Screening of sheets that contain selenium for a target effective hole mass

To identify a crystal with an effective hole mass of 0.19 mₑ (tolerance 0.02 mₑ) among 17 sheets that contain selenium, candidates were calculated sequentially with PBE in VASP.

Values of minimum direct gap for each candidate, from earlier calculations, are listed below.

```
candidate    minimum direct gap (eV)
Bi2TeSeS                         1.2
GaSb3Te4Se2                      0.6
InSbSe3                          1.2
Hf2SnSeS5                        1.3
Mg2GeSe6S                        1.5
Mo2TeSeS2                        1.4
HfPtSe3S                         0.8
Hf2TiSeS5                        0.4
Zr2TeSe3                         0.4
GePb3TeSe2S                      1.1
Ga4Te3Se3                        0.6
GaSbSe3                          1.1
Ge5Pb3Se5S3                      1.1
Mg2SiSe6S                        1.4
Mo2TeSe3                         1.3
Sc2TeSeS                         1.3
Hf3Se2S4                         1.1
```

Earlier results for sheets that contain selenium show that those with a larger minimum direct gap mostly have a larger effective hole mass. This guides the choice of candidates.

The search starts with GePb3TeSe2S, which gives 0.26 mₑ.

The result exceeds the target. The next candidate has a smaller minimum direct gap: HfPtSe3S (0.8 eV), which gives 0.31 mₑ.

Contrary to expectation, HfPtSe3S lies further from the target. Factors other than the minimum direct gap evidently matter, and the search goes on. Since the value is above the target, Ga4Te3Se3 is chosen next for its smaller minimum direct gap of 0.6 eV. It yields 0.18 mₑ.

The result matches the target, which identifies this crystal as the one sought and ends the search.